# Search among films that contain germanium for a target ionisation energy

The aim is to find, among 12 films that contain germanium, one with an ionisation energy of 4.475 eV, within 0.050 eV. Candidates are calculated one after the other with PBE in VASP. Each candidate has a band gap from earlier calculations. These are listed below.

<table>
<tr><th>candidate</th><th>crystal structure</th><th>film</th><th>band gap (eV)</th></tr>
<tr><td>Si3Ge(100)</td><td>C2</td><td>10.1 Å, H-capped</td><td>0.3</td></tr>
<tr><td>SiGe2Sn(001)</td><td>C2/m</td><td>14.2 Å, H-capped</td><td>0.4</td></tr>
<tr><td>HfGeO4(10-10)</td><td>P6_3mc</td><td>5.2 Å</td><td>1.0</td></tr>
<tr><td>Ge3Sn(11-20)</td><td>R3m</td><td>8.5 Å, H-capped</td><td>0.6</td></tr>
<tr><td>Si2GeC(11-20)</td><td>R3m</td><td>3.6 Å</td><td>0.9</td></tr>
<tr><td>Si2Ge3Sn(100)</td><td>Pmn2_1</td><td>6.2 Å, H-capped</td><td>1.4</td></tr>
<tr><td>ZnGeN2(100)</td><td>Pna2_1</td><td>11.0 Å</td><td>1.0</td></tr>
<tr><td>Ge3Sn2(100)</td><td>C2/m</td><td>6.2 Å, H-capped</td><td>1.1</td></tr>
<tr><td>Si5Ge(100)</td><td>Imm2</td><td>5.8 Å, H-capped</td><td>1.5</td></tr>
<tr><td>SiGe5(010)</td><td>Imm2</td><td>6.1 Å, H-capped</td><td>1.2</td></tr>
<tr><td>SiGe3(11-20)</td><td>P3m1</td><td>6.0 Å, H-capped</td><td>1.9</td></tr>
<tr><td>Al4GeO8(001)</td><td>C2/m</td><td>22.9 Å</td><td>1.9</td></tr>
</table>

Previous results on films that contain germanium indicate that the ionisation energy is mostly higher when the band gap is larger. This trend directs the search.

First, Al4GeO8(001) is calculated. Result: 6.579 eV.

The value is too high. The candidate Si3Ge(100) has a smaller band gap, 0.3 eV, and its result is 4.254 eV.

Since the value is below the target, the search moves to a larger band gap. SiGe2Sn(001), at 0.4 eV, yields 4.490 eV.

The crystal meets the criterion, so no further candidate is needed. Total: three runs.